## Which of the crystals that contain aluminium has the wanted minimum direct gap?

This search goes through 11 crystals that contain aluminium, calculating one minimum direct gap at a time with PBEsol+D3 in SIESTA 5.4.2, until one comes within 0.03 eV of 0.36 eV.

The mean nearest-neighbour distance of each candidate is known from earlier calculations and is listed below.

| candidate | mean nearest-neighbour distance (Å) |
|---|---|
| Al3In2As3P2 (R3m) | 2.46 |
| Al2GaAs3 (P3m1) | 2.45 |
| AlGa2Sb3 (P3m1) | 2.65 |
| AlGaCu2Se4 (I-4) | 2.40 |
| Al2Ga3As5 (R3m) | 2.46 |
| AlGa3P4 (P-4m2) | 2.36 |
| Al5InAs6 (P31m) | 2.47 |
| Al2InSb3 (P3m1) | 2.69 |
| Al4Te2SeS (P3m1) | 2.52 |
| Al2O3 (R3m) | 1.86 |
| Al2Ga2Se3S (P3m1) | 2.43 |

Among crystals that contain aluminium, earlier results suggest that the minimum direct gap is mostly smaller when the mean nearest-neighbour distance is larger. The search makes use of this trend. The search starts with Al2Ga2Se3S, which gives 1.39 eV. Since the result is above the target, we look for a larger mean nearest-neighbour distance. AlGa2Sb3, at 2.65 Å, gives 0.36 eV. The search ends here, as this crystal matches what we were looking for.